The goal is to find the biaxial strain in the (001) plane at which the volume per atom of ZnHgI4 (P-4m2) comes to 38.01 Å³, give or take 0.07 Å³. The tool for this is PBE+D3(BJ), run in CP2K 2026.2. The calculations could be run only at -2.4, -1.2, 0, +1.2 and +2.4 %.

At 0 %, the first calculation yields 38.38 Å³. So far the value is too high. Physics tells us that stretching a crystal usually gives it more volume. That points the search toward -1.2 %. The run there gives 37.97 Å³. The value falls within the tolerance. With two runs, the search is complete.